We have 11 crystals that contain magnesium and want one whose band gap is 3.51 eV, give or take 0.10 eV. The band gap is calculated with LDA in VASP, one candidate at a time.

Earlier calculations already give the mean nearest-neighbour distance of each candidate, listed below.

| candidate | structure | mean nearest-neighbour distance (Å) |
|---|---|---|
| Mg2Sb | antifluorite | 2.94 |
| MgZrTiO5 | Cmc2_1 | 1.93 |
| MgCN2 | P6_3/mmc | 1.46 |
| MgVPO6 | Cm | 1.65 |
| MgCdO2 | P4/mmm | 2.24 |
| MgAg2Pt2Pb | Imm2 | 2.78 |
| MgHg4Te5 | Imm2 | 2.78 |
| MgH2 | Pa-3 | 1.94 |
| SrMgNb2O6 | P4/mmm | 2.15 |
| MgHgPd2O4 | C2/m | 1.94 |
| MgSiO3 | C2/c | 1.69 |

Among crystals that contain magnesium, a larger mean nearest-neighbour distance has mostly gone with a smaller band gap in earlier results, so that is our guide here.

Our first calculation, for Mg2Sb, gives 0.00 eV.

Since we fell short, the next candidate is MgH2, whose mean nearest-neighbour distance is smaller at 1.94 Å. It comes out at 2.37 eV.

Going by a linear estimate from the last two results, the target lies at a mean nearest-neighbour distance of about 1.46 Å. The best match left is MgCN2 at 1.46 Å, giving 3.44 eV.

This crystal meets the target of 3.51 eV, which completes the search.